## Tuning the shear modulus of ZnSe (zinc blende) by share of Zn replaced by Mg

Which share of Zn replaced by Mg brings the shear modulus of ZnSe (zinc blende) to 15.18 GPa, within 0.70 GPa? PBEsol calculations in VASP are made at several settings to find out. Runs are available only at 0, 25, 50, 75 and 100 %.

The run at 0 % comes first and gives 29.11 GPa. The starting setting lay at the limit of the range, and its value exceeded the target. All remaining candidates lay on one side of it. 25 % was tried next and gave 23.90 GPa. A linear estimate from the last two results puts the target near 67 %. The closest setting is 75 %, which gives 17.08 GPa. A straight line through the last two runs reaches the target at about 89 %. The nearest available setting, 100 %, gives 15.12 GPa. This meets the target of 15.18 GPa within the tolerance, and the search stops after four runs.